For GaSe (P-6m2) we set out to find the biaxial strain in the (0001) plane at which its density reaches 5.14 g/cm³, within 0.01 g/cm³, by calculation with PBE+D3(BJ) in GPAW. Only the settings -2.25, -1.5, -0.75 and 0 % were available for runs, and no values between them have been computed.

The search opened with a run at 0 %, which gave 5.03 g/cm³.
The value obtained so far was too low, and since stretching a crystal usually lowers its density, the search moved to -0.75 %, which gave 5.08 g/cm³.
A straight line through the last two runs reaches the target at about -1.65 %. The nearest available setting is -1.5 %, and the run there gave 5.14 g/cm³.
That is close enough to the target of 5.14 g/cm³, and no further runs were needed.